At which biaxial strain in the (100) plane does the minimum direct gap of Al5InN6 (Cm) reach 2.736 eV, within 0.004 eV? Calculations with vdW-DF-cx in SIESTA 5.4.2 answer this. Structure relaxation was done with r2SCAN prior to the calculations listed here. The data set covers -1.2, 0, +1.2 and +2.4 % and no other settings.

First run: at 0 %, 2.813 eV.

This is too high. One run does not show which way to go, so a second run is made at +2.4 %. It gives 2.736 eV. This is within the tolerance. The search ends here.